Finding the biaxial strain in the (001) plane that gives V2O5 (P2_1/m) a chosen strain normal to the plane

For V2O5 (P2_1/m), we search for the biaxial strain in the (001) plane that brings the strain normal to the plane to -1.191 %, accepting any result within 0.300 %. All runs use r2SCAN+D3(BJ) in the unnamed plane-wave code. Runs are available at -2.4, -1.2, +1.2 and +2.4 % and at no other settings.

Starting at -1.2 %, we get a result of 1.574 %.

The value obtained so far is too high. Since a crystal that is stretched in a plane usually gets thinner across it, the next run uses +2.4 %, which gives -2.549 %.

A straight line through the last two runs reaches the target at about +1.2 %. The nearest available setting is +1.2 %, which gives -1.327 %.

That is within the tolerance, and the search stops here, after three runs in total.